## Finding the pressure that gives ZnCo3NiCu3 (P-6m2) the wanted lattice parameter c

Task: find the pressure at which the lattice parameter c of ZnCo3NiCu3 (P-6m2) reaches 4.148 Å, within 0.003 Å. We answer this with MACE-MPA-0 calculations in MACE 0.3.16. Pick the setting from this list: 0, 2, 4, 6 and 8 GPa. Other values cannot be run.

The search starts at 0 GPa, with a result of 4.183 Å.
The value so far is too high. Since pressure usually shortens the lattice parameters, we move to 4 GPa. It gives 4.149 Å.
That meets the target of 4.148 Å. No more runs are needed.